# Which biaxial strain in the (001) plane brings SrCuO2 (Cmcm) to the wanted volume per atom?

We calculate the volume per atom of SrCuO2 (Cmcm) with PBE in VASP at several values of the biaxial strain in the (001) plane, and stop when it reaches 14.60 Å³ within 0.02 Å³. At present the workflow accepts just the settings -1.5, -1, -0.5 and 0 %.

The first result is 14.81 Å³, at 0 %.

The current value is too high, and stretching a crystal usually gives it more volume. The next run therefore uses -0.5 % and returns 14.71 Å³.

Drawing a straight line through the last two results, we expect the target at about -1.05 %. The closest setting we can use is -1 %, which gives 14.60 Å³.

This falls within the tolerance, which completes the search in three runs.